### Searching among crystals of space group C2/m that contain palladium for a target net spin moment per atom

To find the crystal among 8 crystals of space group C2/m that contain palladium whose net spin moment per atom is 1.22 μB, within 0.04 μB, the candidates were calculated one by one with FLEUR MaX-R8.1 at the WC level. These calculations start from crystal structures which had been relaxed with PBEsol beforehand.

The following table summarises the density of states near the Fermi level of each candidate as known from earlier calculations.

```
candidate  DOS within 0.2 eV of the Fermi level (states/eV per atom)
FePd3                                                           0.93
Fe2PdPt                                                         0.82
Co5Pd3                                                          1.01
Co2PdPt                                                         1.07
Ni2PdPt                                                         1.47
Mn2PdPt                                                         0.93
Co3Pd                                                           1.00
Ni7Pd                                                           1.60
```

Previous results for crystals of space group C2/m that contain palladium reveal a tendency for a higher density of states near the Fermi level to accompany a smaller net spin moment per atom, and the candidates were chosen with this in mind. Starting with Ni7Pd, the net spin moment per atom comes out as 0.60 μB. This is too low, so the next candidate should have a lower density of states near the Fermi level: Co2PdPt, with a density of states near the Fermi level of 1.07 states/eV per atom, which gives 1.07 μB. Since the result is too low, I chose a crystal with a lower density of states near the Fermi level next, namely Co3Pd (1.00 states/eV per atom), and it gives 1.36 μB. A straight line through the last two results puts the target at a density of states near the Fermi level of about 1.03 states/eV per atom. Of the remaining candidates, Co5Pd3 comes closest with 1.01 states/eV per atom, and it gives 1.22 μB. This value is sufficiently close to the target, so this crystal is the one the search was aiming for.